My target is a Drude plasma energy of 7.82 eV for W (bcc), with a tolerance of 0.01 eV. I vary the strain along [001] under uniaxial stress and calculate each setting with PBEsol in FLEUR MaX-R8.1. My runs are restricted to -3, -2, -1 and 0 %.

My first calculation was at 0 %. The result is 7.79 eV.

First run: extreme setting, value too low. Remaining settings lie on one side. Run at −2 % gives 7.91 eV.

The runs at −2 % and 0 % lie on either side of the target. At −1 %, between the two, I get 7.82 eV.

That is close enough to the target of 7.82 eV, and the search ends here.